# Finding a crystal with a wanted Young's modulus among crystals of space group P-3m1

The question is which of 9 crystals of space group P-3m1 has a Young's modulus of 139.4 GPa, within 4.0 GPa. We calculate the Young's modulus with PBE in VASP 6.6.1, one candidate at a time.

For each candidate, the mean nearest-neighbour distance is known from previous calculations, as listed below.

| candidate | mean nearest-neighbour distance (Å) |
|---|---|
| Ga2O3 | 1.969 |
| CdPb2Te3 | 3.177 |
| CdSn2S3 | 2.850 |
| CdPb2Se3 | 2.996 |
| Ta2NbC3 | 2.233 |
| KTlCl2 | 3.215 |
| AlAgTe2 | 2.896 |
| Al3Ni2Rh | 2.530 |
| CdPb2S3 | 2.887 |

Earlier results for crystals of space group P-3m1 show that those with a larger mean nearest-neighbour distance mostly have a lower Young's modulus. We use this to guide the choice of candidates.

We started with CdPb2Te3, which gives 42.6 GPa.

The result is below the target, which points to a crystal with a smaller mean nearest-neighbour distance. Next is CdPb2S3 (2.887 Å), giving 59.5 GPa.

Since the value is too low, we picked Al3Ni2Rh, which has a smaller mean nearest-neighbour distance of 2.530 Å. The result is 137.2 GPa.

This crystal is the one we were looking for, so the search stops here.